The aim is the biaxial strain in the (100) plane giving SrCaGa2H2F8 (I4/mmm) a strain normal to the plane of 1.2 %, within 0.1 %, found by PBEsol calculations in VASP. The runs are restricted to -2, -1, +1 and +2 %.

The first run, at +1 %, gives −0.7 %.

It is known that a crystal that is stretched in a plane usually gets thinner across it. As the value obtained so far is too low, −2 % is chosen next and yields 1.2 %.

This is within the tolerance of the target, and the search ends.